We search 12 crystals of space group P4/mmm for a maximum zone-centre phonon frequency without LO shift of 303.2 cm⁻¹, within 10.0 cm⁻¹, calculating one candidate at a time with r2SCAN in the unnamed plane-wave code. The following table lists the mean atomic mass of each candidate, which is already available.

| candidate | mean atomic mass (u) |
|---|---|
| ZnCdO2 | 52.45 |
| CdGeSe2 | 85.75 |
| NbCo2Ru | 77.96 |
| Mg2AgPd | 65.72 |
| TaRhRu2 | 121.50 |
| MgCdS2 | 50.21 |
| TiAl | 37.42 |
| CuW | 123.69 |
| Zr2HfTiN4 | 58.10 |
| La2CuAg | 112.31 |
| NbAlCu2 | 61.75 |
| In2Ni | 96.11 |

Earlier results for crystals of space group P4/mmm show that those with a higher mean atomic mass mostly have a lower maximum zone-centre phonon frequency without LO shift. This trend guides the choice of candidates. The search begins with ZnCdO2. Its maximum zone-centre phonon frequency without LO shift is 491.4 cm⁻¹. This lies above the target. With its higher mean atomic mass of 96.11 u, In2Ni is calculated next and gives 211.8 cm⁻¹. A straight line through the last two results puts the target at a mean atomic mass of about 81.84 u. Of the remaining candidates, NbCo2Ru comes nearest (77.96 u) and gives 237.2 cm⁻¹. The value is too low, so we turn to NbAlCu2, whose mean atomic mass is lower at 61.75 u. Its result is 298.2 cm⁻¹. The crystal matches the target value 303.2 cm⁻¹ within the tolerance, which ends the search.